# Searching crystals that contain arsenic for a chosen band gap

Among 11 crystals that contain arsenic, we search for one whose band gap equals 1.1 eV to within 0.1 eV. Each candidate is calculated in turn with PBE+D4 in VASP. Earlier calculations provide the mean nearest-neighbour distance for all of the candidates, summarised in the table that follows.

<table>
<tr><th>candidate</th><th>structure</th><th>mean nearest-neighbour distance (Å)</th></tr>
<tr><td>InAs</td><td>zinc blende</td><td>2.65</td></tr>
<tr><td>AlInAs2</td><td>P-4m2</td><td>2.51</td></tr>
<tr><td>AlAs</td><td>wurtzite</td><td>2.45</td></tr>
<tr><td>BAs</td><td>zinc blende</td><td>2.06</td></tr>
<tr><td>Ga3InAs2P2</td><td>Fmm2</td><td>2.41</td></tr>
<tr><td>GaInAsP</td><td>I2_12_12_1</td><td>2.44</td></tr>
<tr><td>GaB3As4</td><td>P-43m</td><td>2.15</td></tr>
<tr><td>Ga2AsP</td><td>P-4m2</td><td>2.39</td></tr>
<tr><td>AlInSbAs</td><td>Pmm2</td><td>2.58</td></tr>
<tr><td>GaAs</td><td>wurtzite</td><td>2.45</td></tr>
<tr><td>GaIn2As3</td><td>Imm2</td><td>2.52</td></tr>
</table>

Earlier results for crystals that contain arsenic show that those with a larger mean nearest-neighbour distance mostly have a smaller band gap. This trend guides the choice among the candidates.

For AlInSbAs, the first candidate, the calculated band gap is 0.2 eV.

This is too low, so a crystal with a smaller mean nearest-neighbour distance is chosen next: Ga2AsP, with a mean nearest-neighbour distance of 2.39 Å. It gives 1.1 eV.

That crystal meets the target within the tolerance, so the search concludes here, having taken two runs.